Here the aim is to find, among 9 crystals that contain hafnium, one with a band gap of 0.59 eV, within 0.10 eV. The calculations use PBEsol in the unnamed code and cover one candidate at a time. For each candidate, the mean nearest-neighbour distance is already known from earlier calculations. The following table gives these values.

```
candidate   structure  mean nearest-neighbour distance (Å)
ZrHfTi2Si4         Pm                               2.5219
ZrHfO4        P-42_1m                               2.0860
HfCdN2       I4_1/amd                               2.2081
HfTiGe2O8        C222                               1.9166
HfSnS4             Cm                               2.4553
Hf2GeSnO8        Imm2                               1.9749
ZrHfSn          P-62m                               2.8916
Hf3W3C5            Cm                               2.1216
ZrHf2O6         P-3m1                               2.1827
```

For crystals that contain hafnium, a larger mean nearest-neighbour distance mostly goes with a smaller band gap. The search uses this as a guide.

1. The first calculation is for HfTiGe2O8. Its band gap is 2.97 eV.
2. The value is too high. So the search moves to a larger mean nearest-neighbour distance. The next candidate is HfSnS4 (2.4553 Å), which gives 0.38 eV.
3. The result is too low. The next candidate is ZrHf2O6, with a smaller mean nearest-neighbour distance of 2.1827 Å. It gives 3.50 eV.
4. Since this is too high, HfCdN2 is chosen next. Its mean nearest-neighbour distance, 2.2081 Å, is larger. It gives 0.60 eV.

This crystal is the one sought. The search took four runs.